Sr2HfSnO6 (P4/mmm): setting the volume per atom through the choice of pressure

To find the pressure at which Sr2HfSnO6 (P4/mmm) has a volume per atom of 13.73 Å³ (within 0.03 Å³), I ran a series of PBE calculations in CP2K. Calculations can only be run at the following settings: 0, 2, 4 and 6 GPa.

At 2 GPa, the calculation gives 13.91 Å³. Because pressure lowers the volume per atom, and the current value is too high, the appropriate next step is 6 GPa. The run there gives 13.58 Å³. Linearly, the target would be reached at about 4.2 GPa. The nearest setting available is 4 GPa, and it yields 13.74 Å³. The result is within the tolerance, which ends the search after three runs.